The question is at which biaxial strain in the (0001) plane the mean nearest-neighbour distance of GaInSbAs (R3m) reaches 2.5972 Å, within 0.0020 Å. Calculations with LDA in GPAW are used to answer it. Runs can be carried out at -2, -1, 0, +1 and +2 %, and at no other setting.

The search begins at 0 %, which yields 2.5800 Å.

So far the value is too low. The relevant fact is that stretching a crystal usually moves its atoms apart. Accordingly, +1 % is tried next. Its result is 2.5907 Å.

A linear estimate from the last two results points to about +1.6 %. The closest setting that can be used is +2 %. It yields 2.6015 Å.

A linear interpolation between the results for +1 % and +2 % reaches the target of 2.5972 Å at about +1.6 %. That point lies between two available settings. Neither of them meets the tolerance. The closest result is 2.6015 Å, for +2 %.

The complete sequence of runs is given in the table that follows.

<table>
<tr><th>strain (%)</th><th>mean nearest-neighbour distance (Å)</th></tr>
<tr><td>0</td><td>2.5800</td></tr>
<tr><td>1</td><td>2.5907</td></tr>
<tr><td>2</td><td>2.6015</td></tr>
</table>